We ask at which share of In replaced by Ga the density of ScIn3O6 (R3) reaches 6.26 g/cm³, within 0.04 g/cm³. PBE calculations in Quantum ESPRESSO 7.5 answer this. Calculations are available only at 0, 33.3, 66.7 and 100 %.

Run one uses 100 % and gives 5.52 g/cm³. The search began at an end of the available settings. That result falls short of the target. The next candidate is 33.3 %, on the only side left. It yields 6.07 g/cm³. A straight line through the last two points meets the target near 10 %. We take 0 %, the nearest setting, which gives 6.27 g/cm³. The tolerance is met, and the search ends here.

The following table gives every run in sequence.

| share replaced (%) | density (g/cm³) |
|---|---|
| 100 | 5.52 |
| 33.3 | 6.07 |
| 0 | 6.27 |